Finding the share of Ir replaced by Cu at which Ir (fcc) reaches a target lattice parameter a

At what share of Ir replaced by Cu does Ir (fcc) reach a lattice parameter a of 3.66 Å, within 0.01 Å? Calculations with PET-MAD-S 1.6 in UPET can answer that, as follows. Of all the settings one might want, only 0, 25, 75 and 100 % can actually be computed.

The first calculation is at 100 % and yields 3.58 Å. At an end of the range, the first value was too low. There is nothing further out to try, so the search steps inward to 75 %, where the value is 3.66 Å. That falls within the tolerance around the target, which ends the search.